Goal: find the share of Zn replaced by Be at which ZnS (zinc blende) has a mean nearest-neighbour distance of 2.2114 Å within 0.0060 Å, using PBE calculations in ABINIT 10.8.3. At settings other than 0, 25, 50, 75 and 100 %, no runs can be done.

The search begins at 75 %, with a result of 2.1579 Å. Since the value is too low and a single run cannot tell the direction, 25 % is tried next, giving 2.2254 Å. The target lies between the results at 25 % and 75 %, so 50 % is next. It gives 2.1942 Å. Neither 25 % nor 50 % hits the target of 2.2114 Å within the tolerance, although the two neighbouring settings bracket it. With 2.2254 Å, 25 % comes closest. On a straight line between their results, the target falls at about 36 %.